Using PBEsol in VASP, we looked for the strain along [0001] under uniaxial stress at which the band gap of AlIn3AsP3 (P3m1) comes to 0.50 eV, allowing a deviation of 0.01 eV. The available runs are restricted to -0.75, 0, +0.75 and +1.5 %, and intermediate settings were not computed.

The first run, at 0 %, gives 0.57 eV.

Since the value is too high and one run cannot tell which way to go, we checked +0.75 % as well and found 0.50 eV.

With 0.50 eV at +0.75 %, the target of 0.50 eV is met, and the search ends after two runs.